At which share of As replaced by Sb does the band gap of Al2GaAs2P (Cm) come to 1.517 eV within 0.020 eV? This was determined from a series of r2SCAN calculations performed with VASP. Runs are available at 0, 25, 50, 75 and 100 % and at no other settings.

At 0 %, the calculated value is 1.759 eV.

Since the first run was made at an extreme setting and the value obtained was too high, the remaining settings all lie on one side. Of these, 25 % is the next, and it gives 1.510 eV.

This meets the target within the tolerance, and the search is therefore complete.

Interpolation between the calculated points suggests that exactly 1.517 eV corresponds to approximately 24.3 %.